Among 14 films with (001) faces that contain platinum, one with a surface energy of 2.523 J/m² (tolerance 0.060 J/m²) is sought. Candidates are calculated one by one using MEAM in LAMMPS. Earlier calculations give the following values of mean nearest-neighbour distance for the candidates.

```
candidate	crystal structure	film	mean nearest-neighbour distance (Å)
Pt2Mo(001)	Immm	8.4 Å	2.692
Ni3Pt2(001)	C2/m	12.4 Å	2.514
Cu2Pt(001)	I4/mmm	4.9 Å	2.581
CoPt(001)	C2/m	13.3 Å	2.583
Ni3Pt(001)	C2/c	5.5 Å	2.497
VPt2(001)	Immm	8.4 Å	2.682
AlPt(001)	P2_13	9.7 Å	2.498
Ni2Pt(001)	Immm	11.6 Å	2.513
PtMo(001)	Pmma	9.8 Å	2.720
Cu4Pt(001)	Immm	19.7 Å	2.539
NiPt3(001)	C2/c	6.6 Å	2.652
Pt(001)	fcc	4.0 Å	2.704
Cu5Pt(001)	P2/m	12.5 Å	2.547
TiPt8(001)	I4/mmm	3.9 Å	2.689
```

The choice of candidates follows a trend seen earlier for films with (001) faces that contain platinum. Where the mean nearest-neighbour distance is larger, the surface energy is mostly higher as well. The first candidate is Ni3Pt(001). Its surface energy comes out as 1.930 J/m². Too low. Moving to a larger mean nearest-neighbour distance, CoPt(001) (2.583 Å) is calculated and yields 2.476 J/m². The search ends here with this crystal. Total: two runs.